For Li2CdSiSe4 (I-4), the biaxial strain in the (001) plane is sought at which a band gap of 2.324 eV is obtained, with a tolerance of 0.009 eV. All runs were carried out with LDA in SIESTA. The crystal structures were relaxed beforehand with PBEsol. Runs are possible at -1.2, 0, +1.2 and +2.4 % only, and no other settings were considered.

The search is started at +1.2 %, which yields 2.301 eV. As the value is too low and one run gives no indication of the direction to take, the calculation is repeated at 0 %, yielding 2.345 eV. The search was ended without a match. Although 2.324 eV lies between the results of 0 % and +1.2 %, adjacent in the set of available settings, both deviate by more than the tolerance. The nearest value, 2.345 eV, was obtained with 0 %, and interpolation places the target at about +0.6 %.